Locating a chosen volume per atom among crystals that contain nickel

Among 10 crystals that contain nickel, we look for one whose volume per atom comes to 11.2 Å³, allowing 0.3 Å³. The volume per atom is obtained with LDA in SIESTA, candidate by candidate.

The following table gives the mean atomic mass, known already, for all candidates.

```json
[
  {"candidate": "CoNiRuSi6", "structure": "Imm2", "mean atomic mass (u)": 43.02},
  {"candidate": "Al4Ni2Mo3", "structure": "C222", "mean atomic mass (u)": 57.02},
  {"candidate": "NiPt2Sn", "structure": "P4/mmm", "mean atomic mass (u)": 141.89},
  {"candidate": "NbNi", "structure": "R-3m", "mean atomic mass (u)": 75.80},
  {"candidate": "Mn2FeNi", "structure": "P4/mmm", "mean atomic mass (u)": 56.10},
  {"candidate": "NiPdTe2Se2", "structure": "P2/m", "mean atomic mass (u)": 96.38},
  {"candidate": "In2CoNi", "structure": "P4/mmm", "mean atomic mass (u)": 86.82},
  {"candidate": "Ni2PtSe6", "structure": "R-3", "mean atomic mass (u)": 87.37},
  {"candidate": "TaCoNiRu", "structure": "Pmmm", "mean atomic mass (u)": 99.91},
  {"candidate": "Al3NiCuIr", "structure": "P4mm", "mean atomic mass (u)": 65.90}
]
```

Among crystals that contain nickel, a higher mean atomic mass has mostly gone together with a larger volume per atom in earlier results, and the search makes use of this.

1. A first calculation, for NbNi, yields a volume per atom of 13.7 Å³.
2. This is too high, so a crystal with a lower mean atomic mass comes next: Mn2FeNi, with 56.10 u. It gives 10.7 Å³.
3. Drawing a straight line through the last two points, one expects the target at a mean atomic mass of roughly 59.38 u. The nearest remaining crystal is Al4Ni2Mo3, with 57.02 u, which yields 13.7 Å³.

No further candidate remains whose mean atomic mass lies between 56.10 u and 57.02 u, the range in which the results so far and the rule of the search locate a crystal with 11.2 Å³. The best approach to it was made by Mn2FeNi, at 10.7 Å³, and the search is concluded.